Goal: find the shear strain between [1-100] and [11-20] at which the minimum direct gap of GaN (wurtzite) reaches 1.890 eV, within 0.010 eV. Calculated with PBEsol in Quantum ESPRESSO. We can compute at 0, +2.25, +4.5 and +6.75 % and at no other settings.

First calculation at +4.5 % gives 1.747 eV.

Value too low so far. Direction unknown, so tried 0 %. Got 1.895 eV. Close enough to 1.890 eV. Search done after two runs.